We seek the strain along [100] under uniaxial stress at which the minimum direct gap of Ta3N5 (Cmcm) reaches 2.694 eV within 0.009 eV, using calculations with HSE06@PBE in GPAW. All crystal structures were relaxed beforehand with r2SCAN. Runs exist for -3, -1.5, 0, +1.5 and +3 % and for no other setting.

The first run, at 0 %, gives 2.651 eV. The value is too low. Since a single run gives no direction, a second run follows at +3 %, giving 2.548 eV.

From a straight line through the last two results, the target lies at about -1.3 %. We run at -1.5 %, the nearest setting available, and obtain 2.696 eV. This lies within tolerance, so the search stops after three runs.